Selecting from crystals that contain tellurium by Debye temperature

PBEsol calculations in VASP, one candidate at a time, are used to find which of 15 crystals that contain tellurium reaches a Debye temperature of 160 K within 4 K. Previously calculated volumes per atom of the candidates are given below.

```
candidate           volume per atom (Å³)
Hg4TeSe3 (Pmm2)                    30.35
Mg2AlCuTe4 (I-42m)                 30.01
MgCd3TeSe3 (P3m1)                  29.36
KCuTe (P6_3/mmc)                   27.97
Mg3PtTe2Se2 (Pmmm)                 22.34
HgTe (zinc blende)                 34.61
Ba3SrTe4 (Pm-3m)                   40.56
Sn2TeS (R-3m)                      27.13
Cd3HgTe2Se2 (P3m1)                 31.32
ZnTe (zinc blende)                 27.93
Mg3Te2Se (Imm2)                    30.78
K4SnTe4 (P-43m)                    40.39
MgHgTeSe (P3m1)                    30.91
ZnHgTeS (R3m)                      26.52
SrPdTe (I4_1md)                    26.35
```

The choice is guided by earlier results for crystals that contain tellurium: those with a larger volume per atom mostly have a lower Debye temperature. The calculation begins with KCuTe and yields 231 K. The result exceeds the target. Next is HgTe, with a larger volume per atom of 34.61 Å³, which yields 137 K. From a straight line through the last two points, the target lies at a volume per atom near 32.99 Å³. We calculate Cd3HgTe2Se2 (31.32 Å³) and obtain 158 K. The search stops here: this is the crystal sought.